The question is at which biaxial strain in the (10-10) plane the mean nearest-neighbour distance of SiC (P3m1) reaches 1.891 Å, to within 0.001 Å. Calculations with LAMMPS 22 Jul 2025 at the EDIP level are used to answer it. Calculations are, however, available only at -3, -1.5, 0, +1.5 and +3 %, so the answer must be drawn from these settings alone.

The first run, at 0 %, gives 1.889 Å.

It is known that stretching a crystal usually moves its atoms apart. As the result obtained so far is too low, the search moves accordingly to +1.5 %, where the value is 1.892 Å. This agrees with the target of 1.891 Å to within the tolerance, and the search ends after two runs.